How the pressure can be chosen to give CsLuC2O6 (C2/c) a set mean nearest-neighbour distance

The question for CsLuC2O6 (C2/c) is this: at which pressure does its mean nearest-neighbour distance come to 1.5400 Å, within 0.0030 Å? Calculations with SevenNet-0 in SevenNet will tell us. We should keep in mind that runs are possible only at 0, 5, 10 and 20 GPa.

At 0 GPa, the first calculation gives a value of 1.5612 Å. So far the result is too high. Physics tells us that pressure usually brings the atoms closer together, and following that hint we move to 10 GPa, where the value comes out at 1.5258 Å.

A straight line through the last two runs reaches the target at about 6.0 GPa. The nearest available setting is 5 GPa, which gives 1.5397 Å. That falls within the tolerance, so no further runs are needed, and the search is complete after three runs.